# Picking out one of the crystals that contain indium by its maximum zone-centre phonon frequency without LO shift

Which of these 14 crystals that contain indium has a maximum zone-centre phonon frequency without LO shift of 351.57 cm⁻¹, within 8.00 cm⁻¹? We find out by calculating maximum zone-centre phonon frequency without LO shift for one candidate after another with GFN1-xTB in tblite. For each candidate, the mean nearest-neighbour distance is already known from earlier calculations, as shown in the table.

```
candidate           mean nearest-neighbour distance (Å)
In4SbAsP2 (P-42m)                                 2.623
Al4GaInAs6 (P3m1)                                 2.425
In5BP6 (Cm)                                       2.337
In3AsP2 (P-4m2)                                   2.591
Al3In3AsP5 (Pmm2)                                 2.430
Al2Ga3InP6 (Cm)                                   2.414
Ga2InAs2P (P3m1)                                  2.468
In6SbAs2P3 (P-4m2)                                2.612
In7SbAs2P4 (Cm)                                   2.601
In6As5P (Pm)                                      2.613
ScGa6InN8 (P-42m)                                 1.999
Al3GaInP5 (R3m)                                   2.421
Al2GaIn2P5 (C2)                                   2.417
In3AsP2 (Pmm2)                                    2.588
```

In crystals that contain indium, the trend from earlier results is that the maximum zone-centre phonon frequency without LO shift is mostly lower where the mean nearest-neighbour distance is larger. We'll let that guide the choice.

1. Our first calculation is for In5BP6, and it gives 532.64 cm⁻¹.
2. Since the result is above the target, we pick In4SbAsP2 with its larger mean nearest-neighbour distance of 2.623 Å. That gives 321.82 cm⁻¹.
3. Fitting a straight line through the last two results, we'd want a mean nearest-neighbour distance of roughly 2.583 Å. In3AsP2 (Pmm2) comes closest among the rest at 2.588 Å. It gives 344.83 cm⁻¹.

That matches the target of 351.57 cm⁻¹ within the tolerance, so this crystal is the one we wanted.